Biaxial strain in the (001) plane as a control on the density of MoTeSe (Pm)

Which biaxial strain in the (001) plane gives MoTeSe (Pm) a density of 7.21 g/cm³, within 0.01 g/cm³? We answer this with vdW-DF-C09 calculations in SIESTA 5.4.2. Runs are available at -0.8, 0, +0.8 and +1.6 % and at no other setting, so the answer must be one of these.

Our first setting is 0 %. It gives 7.29 g/cm³. The last value is too high, and stretching a crystal usually lowers its density. So we step to +1.6 %, where the calculation returns 7.12 g/cm³. We fit a straight line to the last two runs and read off about +0.75 %. The run at +0.8 %, nearest to that, gives 7.21 g/cm³. That meets the target: at +0.8 % the value is 7.21 g/cm³.